My aim was a crystal with an ionisation energy of 9.74 eV, within 0.20 eV, chosen from 13 films with (100) faces. I calculated each candidate's ionisation energy in turn with HSE06 in VASP 6.6.1. All structures were first relaxed with PBEsol, and the calculations start from those. Earlier calculations already give the band gap of each candidate, and I have collected them in the table below.

```
candidate         crystal structure                    film  band gap (eV)
TiSiO4(100)                    Cmmm                  12.5 Å            2.8
RbLiSe(100)                  P4/nmm                  20.5 Å            3.0
Al2Ga2InP5(100)               I-4m2                   5.9 Å            0.8
BaAl2Te4(100)                  I422                  12.7 Å            2.6
Ga2PN(100)                   Pmn2_1                   7.0 Å            3.0
Al5SbAs4(100)                 I-4m2                   4.1 Å            2.1
Al5As4P(100)                  I-4m2                   4.0 Å            2.7
Cd2Hg3Te4Se(100)               Imm2                   9.1 Å            1.6
KMg3In2Bi3(100)                   –  7 Å, In at the surface            0.5
MgH2(100)                    rutile                  15.6 Å            4.3
GeO2(100)                    rutile                   8.9 Å            3.9
PdSeS(100)                   Pca2_1                  11.5 Å            0.6
SrZnAsF(100)                      –  8 Å, As at the surface            1.8
```

Earlier results offer a useful hint for films with (100) faces. Those with a larger band gap mostly also have a higher ionisation energy, so I chose with that in mind. The first candidate is Al5SbAs4(100), and its ionisation energy comes out as 5.52 eV. Since the value is too low, I chose GeO2(100), with a band gap of 3.9 eV, which is larger. The result is 9.81 eV. So this is the crystal the search was meant to find.